A target formation energy among crystals that contain tungsten

The task is to find, among 11 crystals that contain tungsten, a crystal with a formation energy of -0.53 eV/atom, to within 0.04 eV/atom. Each candidate is calculated separately with r2SCAN+rVV10 in VASP 6.6.1. Each candidate's mean atomic mass is already available. The table lists it.

<table>
<tr><th>candidate</th><th>structure</th><th>mean atomic mass (u)</th></tr>
<tr><td>WMoSeS3</td><td>Pm</td><td>76</td></tr>
<tr><td>NbWSe3S</td><td>Pmm2</td><td>91</td></tr>
<tr><td>HfWTe2Se2</td><td>P3m1</td><td>129</td></tr>
<tr><td>WMo3N2</td><td>C2/m</td><td>83</td></tr>
<tr><td>W3MoS8</td><td>P-6m2</td><td>75</td></tr>
<tr><td>TiWGe</td><td>R3m</td><td>101</td></tr>
<tr><td>WMoTeSe3</td><td>Cm</td><td>107</td></tr>
<tr><td>WS2</td><td>P6_3/mmc</td><td>83</td></tr>
<tr><td>NbW3Se8</td><td>Pmm2</td><td>106</td></tr>
<tr><td>V2W</td><td>I4/mmm</td><td>95</td></tr>
<tr><td>W2MoTe6</td><td>P3m1</td><td>137</td></tr>
</table>

Earlier results for crystals that contain tungsten show that those with a higher mean atomic mass mostly have a higher formation energy. This guides the choice of the next candidate. We start with NbWSe3S and obtain a formation energy of -0.88 eV/atom. Since the value is below the target, the next choice is NbW3Se8, whose mean atomic mass is higher at 106 u. The result is -0.70 eV/atom. This is too low, so the next candidate has a higher mean atomic mass: WMoTeSe3, with 107 u. It gives -0.54 eV/atom. This is the crystal the search was looking for.